We looked for a crystal among 12 crystals that contain iron whose mean nearest-neighbour distance is 1.52 Å, within 0.03 Å, calculating one candidate at a time using revTPSS in VASP 6.6.1.

The table below gives the mean atomic mass of each candidate, which is known beforehand.

| candidate | mean atomic mass (u) |
|---|---|
| FePt (CsCl type) | 125 |
| MnFe2Ni9 (P-3m1) | 58 |
| LaFeO3 (R3m) | 49 |
| FePd (CsCl type) | 81 |
| Nb4Fe4SbAs3 (P-43m) | 78 |
| FeHO2 (C2/c) | 22 |
| Fe3NiP4 (Pm) | 44 |
| Fe2CoSi (F-43m) | 50 |
| Mn2FeSnC (P4/mmm) | 59 |
| FeNi2O4 (spinel) | 34 |
| FePd (WC type) | 81 |
| FeB (I4_1/amd) | 33 |

The choice is guided by earlier results for crystals that contain iron. In these, crystals with a higher mean atomic mass mostly also have a larger mean nearest-neighbour distance.

Starting with Fe2CoSi, the calculated mean nearest-neighbour distance is 2.40 Å. Above the target, so the search turns to a lower mean atomic mass. For FeHO2, with a mean atomic mass of 22 u, the result is 1.53 Å. That settles it. This crystal is the one looked for, after two runs in total.